Here the shear strain ε_yz serves as the setting to be tuned. The goal is a minimum direct gap of 3.28 eV for MgS (rock salt), within 0.05 eV, as calculated with PBE in the unnamed plane-wave code. Runs could be carried out at 0, +0.33, +1.93 and +3.88 % and at no other setting.

The search begins at +1.93 %, which gives 3.40 eV. The value exceeds the target. A second setting, +3.88 %, is tried to see how the result responds. It gives 3.14 eV. The target of 3.28 eV is not reached within the tolerance by any available setting. It lies between the results for +1.93 % and +3.88 %, which are neighbours in the range. The result for +1.93 % is nearer, at 3.40 eV. A linear estimate puts the target at about +2.83 %.